A crystal with a density of 3.952 g/cm³, to within 0.300 g/cm³, is to be found among 10 crystals of the CsCl type. Each candidate is calculated in turn with PET-OMat-S in UPET 0.3.1.

The candidates are listed below together with their known mean atomic mass.

| candidate | mean atomic mass (u) |
|---|---|
| LiHg | 104 |
| AlIn | 71 |
| NaS | 28 |
| ScPt | 120 |
| InAg | 111 |
| CoCu | 61 |
| LiNb | 50 |
| PtMo | 146 |
| CsAu | 165 |
| TiFe | 52 |

Among crystals of the CsCl type, a higher mean atomic mass has mostly been found together with a higher density in earlier results, and the selection was guided accordingly.

The search begins with CoCu, which gives 8.974 g/cm³.

With the result too high, NaS is taken next, as its mean atomic mass of 28 u is lower. It gives 2.322 g/cm³.

A straight line through the last two results puts the target at a mean atomic mass of about 36 u. Of the remaining candidates, LiNb comes closest with 50 u, and it gives 5.406 g/cm³.

The search was stopped after three runs. A mean atomic mass between 28 u and 50 u is expected for the wanted crystal, as inferred from the results collected and from the rule followed in the search. None of the candidates left untried lies in that interval. Of the crystals computed, LiNb came closest, with 5.406 g/cm³.